In this exercise, the maximum zone-centre phonon frequency without LO shift of 12 crystals of four elements is calculated one candidate at a time, using PET-OMat-S in UPET, until one comes within 20.00 cm⁻¹ of 688.93 cm⁻¹.

For each candidate the bulk modulus is known from earlier work, and the values are shown below.

```
candidate    structure  bulk modulus (GPa)
Ta4WCN4           P3m1              332.67
Al4Ga4As3P5         Cm               72.34
BaNa2IN         P4/mmm               25.56
Mn3Fe3Sn2N2      P-4m2               94.24
GaIn2Sb2As      Pmn2_1               42.61
CoNiPdPt            Pm              166.38
Hf2W2CN3         P-6m2              287.70
Y3Sc4InN8         Pmmm              165.33
ZrHf2TaSi8        C222              139.77
CrInFeO4           R3m              143.66
Zr2InNiAu         Cmmm              121.87
ZrHfTiN3          P3m1              243.42
```

For crystals of four elements, previous calculations suggest that the bulk modulus and the maximum zone-centre phonon frequency without LO shift tend to rise together. We choose the next candidate on that basis.

Our first candidate, ZrHfTiN3, gives 541.02 cm⁻¹. Too low. A higher bulk modulus should help, so Ta4WCN4 is next, with a bulk modulus of 332.67 GPa. It gives 680.03 cm⁻¹. The target of 688.93 cm⁻¹ is met within the tolerance, so this is the crystal we wanted.